The question is which of 13 crystals that contain sulfur has a band gap of 2.304 eV, within 0.050 eV. The band gap is calculated for one candidate at a time with HSE06@PBE in GPAW 26.7.0. The crystal structures were relaxed beforehand with PBE. For all candidates the mean atomic mass is known in advance, as shown in the following table.

| candidate | structure | mean atomic mass (u) |
|---|---|---|
| TlAu3S2 | C2/m | 143 |
| TlPt2S3 | P-3m1 | 115 |
| MgZnCdS3 | Cmc2_1 | 50 |
| PtS2 | Fd-3m | 86 |
| RbKAu6S4 | Cm | 120 |
| Zr2TeSO2 | P2_1 | 62 |
| AlGaS3 | C2/m | 39 |
| ZrAg2WS6 | R3 | 68 |
| HfPbSO2 | P4/mmm | 90 |
| Mg5ZnHg2Se4S4 | P1 | 65 |
| MgZnS2 | R-3m | 38 |
| ZnCd3S4 | Amm2 | 66 |
| AlGaAg2S4 | I-4 | 55 |

Since earlier results for crystals that contain sulfur show that a higher mean atomic mass mostly comes with a smaller band gap, that relation is used to decide which candidate to try.

For the first candidate, ZnCd3S4, the calculated band gap is 2.022 eV. That is too low, so the next candidate should have a mean atomic mass that is lower: MgZnCdS3, with 50 u. It gives 2.866 eV. The last two results, joined by a straight line, suggest a mean atomic mass of about 61 u. That makes Zr2TeSO2 the next choice, with 62 u, and it returns 2.662 eV. Being too high, this calls for a candidate with a mean atomic mass that is higher. Mg5ZnHg2Se4S4, at 65 u, gives 2.282 eV. This is the crystal we were looking for, so the search stops here.